Target: a volume per atom of 26.180 Å³ ± 0.070 Å³ for GeSe2 (I-42d). The setting varied is biaxial strain in the (110) plane, and each run is a PBEsol calculation in VASP. The available settings are limited to -3, -1.5, 0, +1.5 and +3 %.

At +3 %, the starting point, the result is 27.628 Å³.
It is known that stretching a crystal usually gives it more volume. As the value at this point was too high, 0 % was chosen next and returned 26.833 Å³.
The last two runs, joined by a straight line, point to about -2.5 %. Taking the nearest available setting, -3 %, gives 26.143 Å³.
As this is close enough to the target of 26.180 Å³, no further runs were needed.

The table below lists every run described above, in the order in which they were carried out.

\begin{tabular}{lr}
\hline
strain (\%) & volume per atom (Å³) \\
\hline
3 & 27.628 \\
0 & 26.833 \\
-3 & 26.143 \\
\hline
\end{tabular}